The strain along [0001] under uniaxial stress at which Be2Fe (P6_3/mmc) reaches a given mean nearest-neighbour distance

This part of the data set asks at which strain along [0001] under uniaxial stress the mean nearest-neighbour distance of Be2Fe (P6_3/mmc) reaches 2.1376 Å, within 0.0009 Å. The answer comes from calculations with PBEsol in VASP 6.6.1. The data set contains runs for -2.25, -1.5, -0.75 and 0 %, and for no other settings.

At 0 %, the first calculation gives 2.1550 Å. Because stretching a crystal usually moves its atoms apart, a value that is too high tells us which side to search next. The next setting is -0.75 %, with a result of 2.1492 Å. Following a straight line through the two most recent runs, the target would be met at roughly -2.25 %. At -2.25 %, the nearest setting, the result is 2.1378 Å. This is within the tolerance, and the search ends after three runs.